We want to find the biaxial strain in the (001) plane at which Sr2NbRuO6 (I4/m) has a mean nearest-neighbour distance of 2.1451 Å, allowing a tolerance of 0.0004 Å. The calculations use MACE-MPA-0 in MACE 0.3.16. We were able to run the calculations at -1.6, -0.8, 0, +0.8 and +1.6 %, and at no other settings.

A first calculation at -0.8 % gives a value of 2.1370 Å.
Because stretching a crystal usually moves its atoms apart, a result that is too low tells us which side of the range to try next. We therefore choose 0 % and obtain 2.1427 Å.
The last step went the right way but not far enough, so the next run is at +0.8 %, further on. It gives 2.1438 Å.
From a straight line through the latest two values, the target falls at roughly +1.75 %. Running the nearest setting, +1.6 %, gives 2.1449 Å.
With 2.1449 Å at +1.6 %, the target of 2.1451 Å is reached within the tolerance after four runs.

The table below lists all runs described above, in the order in which they were made.

| strain (%) | mean nearest-neighbour distance (Å) |
|---|---|
| -0.8 | 2.1370 |
| 0 | 2.1427 |
| 0.8 | 2.1438 |
| 1.6 | 2.1449 |